This memo records a search for the pressure at which AlGaIn2P4 (R3m) reaches a band gap of 1.338 eV, give or take 0.006 eV. All runs use r2SCAN in VASP 6.6.1. I can run the calculation at 0, 1, 2 and 3 GPa and at no other setting.

The first run, at 0 GPa, gives 1.249 eV. I began at one end of the available settings. The value was too low, so the only settings left to try were on one side, and I continued with 2 GPa. It gave 1.340 eV. That is within tolerance, so I stopped there.